### Finding a crystal with a given density of states near the Fermi level among crystals that contain lanthanum

Which of 15 crystals that contain lanthanum has a density of states near the Fermi level of 1.437 states/eV per atom, within 0.050 states/eV per atom? To answer this, the density of states near the Fermi level of one candidate after another is calculated with PBEsol in FLEUR MaX-R8.1. Structural relaxation was carried out in advance with r2SCAN, and the values were calculated for those structures. For all candidates, the mean atomic mass is known in advance, as shown below.

```
candidate	structure	mean atomic mass (u)
La2Cd3Pt3	Amm2	150.04
La2P	I4/mmm	102.93
LaI	NiAs type	132.91
LaIr3B2	P6/mmm	122.86
LaPtGe	I4_1md	135.54
La2Hg	P6_3/mmc	159.47
La3ScO	Pm-3m	95.54
LaNi2As2	I4/mmm	81.23
LaAg2	P6/mmm	118.22
LaS	rock salt	85.48
La2CuO4	I4/mmm	57.91
LaB6	Pm-3m	29.11
La2CuAu	P4/mmm	134.58
LaAl2	P6/mmm	64.29
La3Sn	Cu3Au type	133.86
```

In earlier results for crystals that contain lanthanum, candidates with a higher mean atomic mass have mostly had a higher density of states near the Fermi level. This is used here to narrow the choice.

We begin with LaNi2As2, for which the calculation gives 0.489 states/eV per atom. As the result falls short of the target, we turn to a crystal with a higher mean atomic mass, namely La2Hg (159.47 u), which yields 1.404 states/eV per atom. This crystal meets the requirement, and the search is complete after two runs.